Which of 12 crystals that contain arsenic reaches a minimum direct gap of 0.710 eV, within 0.080 eV? To answer this, I computed the minimum direct gap of one candidate at a time with LDA in VASP. All calculations start from structures that I relaxed previously with r2SCAN. The candidates and their known mean atomic masses are shown in the table below.

\begin{tabular}{lr}
\hline
candidate & mean atomic mass (u) \\
\hline
Al3GaSb2AsP (Pm) & 62.51 \\
Al5Sb2As3 (Imm2) & 60.32 \\
AlBAs2 (Cm) & 46.91 \\
GaBAs2 (Cm) & 57.59 \\
GaAlAs2 (P3m1) & 61.64 \\
CaGaAsO (P6\_3mc) & 50.18 \\
AlGa3As2P2 (R3m) & 55.99 \\
NbAsO4 (P-1) & 38.64 \\
Al4AsP3 (Amm2) & 34.47 \\
MgBe2As2 (P-3m1) & 38.43 \\
AlInAs2 (Pmn2\_1) & 72.91 \\
AlIn3As2P2 (R3m) & 72.90 \\
\hline
\end{tabular}

Within crystals that contain arsenic, earlier calculations show that the minimum direct gap mostly moves against the mean atomic mass, such that a higher mean atomic mass means a smaller minimum direct gap. The search followed this trend. The search opened with AlIn3As2P2, which yielded 0.279 eV. That is too low. Moving to a lower mean atomic mass, I calculated Al3GaSb2AsP, whose mean atomic mass is 62.51 u, and found 0.728 eV. I find that Al3GaSb2AsP satisfies the target with 0.728 eV, reached after two runs in total.